At which biaxial strain in the (001) plane does the density of GaTlAsP (Pmm2) reach 6.42 g/cm³, within 0.01 g/cm³? PBEsol calculations in Quantum ESPRESSO answer this. The available settings are -1.5, -0.75, 0, +0.75 and +1.5 %, and no others.

At 0 %, the first result is 6.37 g/cm³.

The current result is too low. Because stretching a crystal usually lowers its density, the step goes to -1.5 %. It gives 6.47 g/cm³.

The linear estimate from the last two runs is about -0.75 %, so the next run is at -0.75 %, the closest available setting: 6.42 g/cm³.

The result is close enough to 6.42 g/cm³, and the search ends here.